### Among crystals that contain barium, a crystal with the wanted degree of spin polarisation near the Fermi level

We search 10 crystals that contain barium for a degree of spin polarisation near the Fermi level of 84 %, within 3 %, and calculate the degree of spin polarisation near the Fermi level for one candidate at a time with PBE in SIESTA. The calculations use crystal structures that we relax beforehand with PBEsol. For every candidate, the mean atomic mass is already known. The table shows these values.

| candidate | mean atomic mass (u) |
|---|---|
| BaHfTi2O6 (R32) | 50.8 |
| BaHfMnWO6 (F-43m) | 65.1 |
| BaCaMn2Bi4 (P4mm) | 140.4 |
| BaCr2Sb2S (P4/mmm) | 86.2 |
| Ba2VFeO6 (Pmm2) | 47.7 |
| BaMn2As2 (I4/mmm) | 79.4 |
| Ba2LaIrO6 (R-3) | 70.2 |
| Ba2NiMoSe6 (Fm-3m) | 90.3 |
| Ba2SrIrO6 (Fm-3m) | 65.0 |
| BaCaVO4 (I4mm) | 41.8 |

Earlier results show a trend for crystals that contain barium. When their mean atomic mass is higher, their degree of spin polarisation near the Fermi level is mostly lower, so I let this guide the choice.

1. We begin the search with BaCr2Sb2S. Its degree of spin polarisation near the Fermi level comes out as 50 %.
2. This is below the target, so we pick a crystal with a lower mean atomic mass next: BaHfTi2O6, with a mean atomic mass of 50.8 u. It gives 47 %.
3. The rule of thumb fails for BaHfTi2O6, whose result lies further from the target. Clearly the mean atomic mass does not tell the whole story, and the search goes on. Because the result is too low, we move to a lower mean atomic mass and choose BaCaVO4 (41.8 u). Its result is 85 %.

The result falls within the tolerance, so this is the crystal the search is after.